This section searches 10 crystals of space group I-42m for a minimum direct gap of 4.82 eV ± 0.20 eV. Calculations use r2SCAN in GPAW 26.7.0, one candidate at a time.

The formation energy of each candidate is known from earlier calculations:

```
candidate   formation energy (eV/atom)
Na3VO4                           -2.30
LuScIn2O6                        -2.32
TiCu2HgS4                        -0.74
GaCd2CuSe4                       -0.65
ZrHf2GeO8                        -3.29
Li2CdGeTe4                       -0.61
LiAlCd2Te4                       -0.71
CaCu2GeTe4                       -0.47
NbCu3Se4                         -0.46
Li2MgGeSe4                       -1.05
```

The choice of the next candidate follows a trend seen in earlier results for crystals of space group I-42m: a higher formation energy mostly comes with a smaller minimum direct gap. For LuScIn2O6, the first candidate, the calculation gives 2.25 eV. The value is too low. ZrHf2GeO8, whose formation energy is lower at -3.29 eV/atom, is calculated next and gives 4.89 eV. Search complete: this crystal meets 4.82 eV.